At what pressure does the density of TiPt3Se7S (Pm) reach 8.32 g/cm³, to within 0.04 g/cm³? This question is addressed here by calculations with r2SCAN+D3(BJ) in VASP. The set of settings at which calculations were possible is limited to 0, 1, 2, 3 and 4 GPa.

The starting point is 0 GPa, for which the calculation returns 7.88 g/cm³.

The search has so far produced a value that is too low. As pressure raises the density, the next run is made at 1 GPa, which returns 8.14 g/cm³.

On a linear estimate from the last two points, the target should be reached at roughly 1.7 GPa. At 2 GPa, the nearest setting available, the calculation gives 8.34 g/cm³.

The result is therefore within the tolerance, and the search concludes.